# Screening crystals of four elements for a target band gap

Which of 13 crystals of four elements has a band gap of 1.647 eV, within 0.100 eV? We calculate the band gap one candidate at a time with AM05 in SIESTA 5.4.2. The formation energy of each candidate is known from earlier calculations, as listed below.

```
candidate,structure,formation energy (eV/atom)
GaInSbAs,R3m,-0.16
GeBi2Te3Se,Imm2,-0.09
Ba2ScTaO6,P4/mmm,-3.36
In4Sb2AsP,Pc,-0.13
TaAg2SbO6,R-3,-1.40
MgPbSeS,R3m,-0.93
Zr4V4ReW3,C2/m,-0.15
Y2Zr3Hf2Ti,Fmm2,0.12
Na4SiGeO6,Cm,-2.05
Li3LaAsP,P3m1,-1.01
LaNbSn2O6,C2/m,-2.25
Ba2NbAlO6,Fm-3m,-3.15
Mg3PbSe2S2,Cmmm,-1.10
```

Earlier results show that crystals of four elements with a higher formation energy mostly have a smaller band gap. The selection follows this trend. First, Li3LaAsP is calculated: 0.434 eV. Since the value lies below the target, we turn to LaNbSn2O6, whose formation energy is lower at -2.25 eV/atom. It gives 1.633 eV. This crystal fulfils the requirement, and the search is complete after two runs.